At which share of Al replaced by Ga does the mean nearest-neighbour distance of AlAs (rock salt) come to 2.647 Å, within 0.002 Å? We answer this with r2SCAN calculations in the unnamed plane-wave code. The available settings are 0, 25, 50, 75 and 100 %. No others can be used.

A run at 25 % comes first. It returns 2.641 Å. The result falls short of the target. We need a second point to see the trend. At 0 %, the value is 2.629 Å. The step made things worse. We go the other way, to 50 %. This gives 2.646 Å. This matches the target of 2.647 Å within the tolerance. The search ends after three runs.